Calculations with LDA in CP2K were used to find which of 16 crystals that contain gallium has a formation energy of −1.1727 eV/atom, within 0.0600 eV/atom. We calculated one candidate at a time.

The volume per atom of each candidate is known from earlier calculations and is listed below.

```
candidate,structure,volume per atom (Å³)
GaIn5Bi6,P-4m2,28.3
Ga4P3N,P-43m,17.3
Ga5CuSe8,P-42m,22.7
Al2GaN3,P3m1,10.5
GaInPI,P4mm,25.7
Al2Ga4As3P3,Cm,21.0
Al3Ga3Sb2As3P,P31m,23.6
AlGa3Bi3N,Pmm2,24.1
AlGa3SbN3,P3m1,14.7
AlGaBP3,Cm,16.2
Al3GaInN5,R3m,11.4
Ga3B2P5,R3m,16.3
AlGaO3,C2/m,9.8
GaInSb2,R3m,30.8
Al3GaH12,R-3m,11.2
GaAlAs2,Pmn2_1,22.3
```

In earlier results for crystals that contain gallium, crystals whose volume per atom is larger mostly have a higher formation energy. We rely on this trend when selecting candidates.

We started with Al2GaN3, which gave −1.4397 eV/atom. The value was too low. The next candidate, Al3GaInN5, has a larger volume per atom of 11.4 Å³, and it gave −1.1819 eV/atom. It is therefore the crystal that was looked for. The search required two runs.